**Target pressure of SrO (CsCl type): scan in volume per atom**

Target: pressure of SrO (CsCl type) equal to -15 GPa (tolerance 1 GPa). Varied: volume per atom. Method: PBE, the unnamed code. Calculations are available only at 14.462, 14.937, 15.385 and 22.964 Å³.

A first calculation at 14.462 Å³ gives 6 GPa.

15.385 Å³ is chosen next. The value so far is too high, and a smaller volume means a higher pressure. The run with 15.385 Å³ gives 0 GPa.

Continuing in the same direction, the run at 22.964 Å³ gives -15 GPa.

This value meets the target within the tolerance, and the search is finished after three runs.